# Tuning the density of Ta2CrN3 (P-62m) through the pressure

Which pressure brings the density of Ta2CrN3 (P-62m) to 12.095 g/cm³, give or take 0.020 g/cm³? The answer comes from PBEsol calculations in VASP. At present, the runs are limited to 0, 3, 6, 9 and 12 GPa.

The search opens with a run at 0 GPa, which gives 11.882 g/cm³. So far the result is too low, and pressure raises the density. This points to 3 GPa as the next setting. It gives 11.991 g/cm³. A linear estimate from the previous two runs gives about 5.9 GPa. Next comes 6 GPa, the nearest available setting, with 12.097 g/cm³. With the target of 12.095 g/cm³ met within the tolerance, the search ends.